Runs with PBEsol in GPAW are used to pin down the biaxial strain in the (0001) plane at which the density of La2Ru6SiGe3 (P-6m2) equals 9.22 g/cm³, to within 0.02 g/cm³. Worth bearing in mind that runs are limited to -3.6, -2.4, -1.2 and 0 %.

A first calculation at -3.6 % comes out at 9.59 g/cm³. Current result too high. Physically, stretching a crystal usually lowers its density. That points towards -2.4 %, which returns 9.48 g/cm³. By a linear estimate the target sits at about +0.4 %, so the next run is at the nearest available setting, 0 %. Result: 9.22 g/cm³. That is near enough to 9.22 g/cm³. Search finished after three runs.